We searched 16 crystals that contain lead for an effective electron mass of 0.631 mₑ (within 0.060 mₑ). The effective electron mass of each candidate was computed in turn with r2SCAN in VASP. Structural relaxation was carried out separately, with PBE, ahead of these calculations.

Each candidate's band gap is already available from earlier calculations, and we list these values here.

| candidate | structure | band gap (eV) |
|---|---|---|
| CdPbS2 | R3m | 1.37 |
| CaZrTiPbO6 | F-43m | 2.92 |
| MgCdPb2O6 | R3 | 0.69 |
| Be3PbO4 | P-62c | 3.69 |
| SiPbO4 | P2_1 | 1.38 |
| TiSnPb2O6 | Pm | 2.44 |
| ZrHfPb2O6 | R3m | 3.50 |
| KPb2IO6 | Fm-3m | 2.61 |
| HfTiPb2O6 | R3m | 2.98 |
| Pb5Te4S | I4/mmm | 0.72 |
| ZnPbTeSe | R3m | 0.59 |
| K2Si2Pb2O7 | P-3 | 3.47 |
| MgPb4Te2Se3 | R3m | 0.74 |
| CsPbBr2Cl | P4/mmm | 2.07 |
| Sc2HfPbO6 | Pmn2_1 | 3.57 |
| HfSnPb2O6 | P4/mmm | 2.80 |

Among crystals that contain lead, a larger band gap has mostly gone together with a larger effective electron mass in earlier results. This trend guides which candidate we try next.

For Be3PbO4, the first candidate, we obtain 1.844 mₑ. To bring the result down, we pick a crystal with a smaller band gap, namely SiPbO4 (1.38 eV), and obtain 0.672 mₑ. That result lies within the tolerance, which makes this crystal the one sought. The search took two runs in total.